Calculations with r2SCAN in the unnamed code were run for Na2Si2O5 (P4/mmm) to find the biaxial strain in the (100) plane giving a strain normal to the plane of -2.30 %, within 0.20 %. Runs could be carried out only at -1, -0.5, +0.5 and +1 %.

A first run was made at -0.5 %. It gave 0.68 %. The value at that point was too high. Since a crystal that is stretched in a plane usually gets thinner across it, the next run used +0.5 %, which gave -1.04 %.

A linear estimate from the last two runs put the target at about +1.23 %, so we ran at +1 %, the closest setting available. It gave -2.38 %. This met the requirement, and no further runs were made.